**A search among crystals that contain aluminium for a given formation energy**

Which of 13 crystals that contain aluminium has a formation energy of -2.913 eV/atom, within 0.100 eV/atom? The formation energy is calculated for one candidate at a time, with r2SCAN in the unnamed plane-wave code. Earlier calculations report the mean nearest-neighbour distance for all candidates. The values are collected in the following table.

```
candidate	structure	mean nearest-neighbour distance (Å)
Al3Ni2Cu3	P4mm	2.466
BaHfAl2O6	R32	1.993
Al5Cu3Pt2	P4/mmm	2.596
TaAl2W	P4/mmm	2.769
AlGa2In3As6	P3m1	2.524
Al2Ga2CoAu	R-3m	2.411
TiAlCoCu	P4mm	2.500
Al6Sb5P	Pmm2	2.574
La2AlRuO6	Fm-3m	2.051
TiAlN	I-4m2	2.022
ScAlO3	Cm	1.886
LiAlO2	P4_12_12	1.801
GaAlAs2	I-42d	2.456
```

For crystals that contain aluminium, earlier results link the mean nearest-neighbour distance and the formation energy. A larger mean nearest-neighbour distance mostly means a higher formation energy. The choice of candidates follows this rule. GaAlAs2 is the first candidate. It gives -0.543 eV/atom. The result is above the target. The next choice is ScAlO3, with a smaller mean nearest-neighbour distance of 1.886 Å. It gives -3.442 eV/atom. A linear estimate from the last two results gives a mean nearest-neighbour distance of about 1.990 Å. The closest remaining candidate is BaHfAl2O6, at 1.993 Å. It gives -3.138 eV/atom. Joining the last two results by a straight line points to a mean nearest-neighbour distance near 2.072 Å. La2AlRuO6 is nearest among those left, with 2.051 Å, and gives -2.924 eV/atom. This is the crystal we were looking for. No more candidates are needed.